Among 14 crystals of three elements, one with an effective electron mass of 0.412 mₑ, within 0.020 mₑ, is sought. Candidates are calculated one at a time with PBE in VASP. Values of band gap for the candidates, taken from earlier calculations:

| candidate | band gap (eV) |
|---|---|
| SiTeS (I2_12_12_1) | 1.17 |
| Al5Sb3As2 (I-4m2) | 1.06 |
| Ba3CaCl8 (Pm-3m) | 4.75 |
| Ca3ZnO4 (P-6m2) | 2.08 |
| YInN2 (C2/m) | 0.42 |
| NaInF4 (R-3m) | 3.96 |
| GaIn5P6 (P3m1) | 0.36 |
| Li4S3O (P3m1) | 0.58 |
| GeCO4 (Cc) | 3.50 |
| MgGa2O4 (spinel) | 3.09 |
| Cd3Br4F2 (I4/mmm) | 1.69 |
| K5NaTe3 (P-62m) | 1.12 |
| ScInN2 (Pmmn) | 1.66 |
| Cs3ICl2 (P-6m2) | 3.69 |

The choice is guided by earlier results for crystals of three elements: where the band gap is larger, the effective electron mass is mostly larger as well.

The search starts with Ba3CaCl8, whose effective electron mass comes out as 0.592 mₑ.

Too high. Next is Cs3ICl2, whose band gap is smaller at 3.69 eV, giving 0.415 mₑ.

The value falls inside the tolerance, so the search stops with this crystal.